# Determination of the biaxial strain in the (010) plane at which Cd2As3I (C2/c) attains a specified effective hole mass

The effective hole mass of Cd2As3I (C2/c) is to be brought to 0.52 mₑ, within 0.01 mₑ, by adjusting the biaxial strain in the (010) plane. Each run is a PBEsol calculation in VASP. Calculations are available at the following settings only: -1, 0, +1 and +2 %.

A first run at 0 % gives 0.46 mₑ.

This is too low, and a single run cannot show which way to move, so a second run is made at -1 %. It gives 0.43 mₑ.

A linear estimate from the last two results places the target near +2.0 %. The closest setting that can be used is +2 %, which yields 0.52 mₑ.

This falls within the tolerance of the target, so the search ends.